Finding the biaxial strain in the (001) plane that gives SiSn (rock salt) a desired density

The aim here is to find the biaxial strain in the (001) plane at which SiSn (rock salt) has a density of 5.308 g/cm³ to within 0.020 g/cm³. We address this with PBE in VASP 6.6.1. Runs are available at -1.5, -0.75, 0, +0.75 and +1.5 % and at no other settings.

Our first calculation was done at -0.75 %. It yields 5.476 g/cm³. The value so far is too high. Since stretching a crystal usually lowers its density, the next run moved to 0 %, which gave 5.397 g/cm³. The linear estimate based on the last two runs is about +0.84 %. Running at +0.75 %, the nearest setting on offer, gives 5.320 g/cm³. That result lies within the tolerance, and no further runs were needed. The search took three runs in total.